The mean nearest-neighbour distance of NiCu (P4/mmm) is to reach 2.4418 Å within 0.0003 Å. The thickness of a film with (110) faces needed is found by calculations with r2SCAN in the unnamed code. Only the settings 5.2, 8.7, 12.2 and 15.7 Å are available for runs.

At 15.7 Å the value is 2.4518 Å. 8.7 Å is tried next, as the first run, made at the outermost setting, came out too high and left settings on one side only. Result: 2.4420 Å. The search is complete after two runs, as this result lies within tolerance.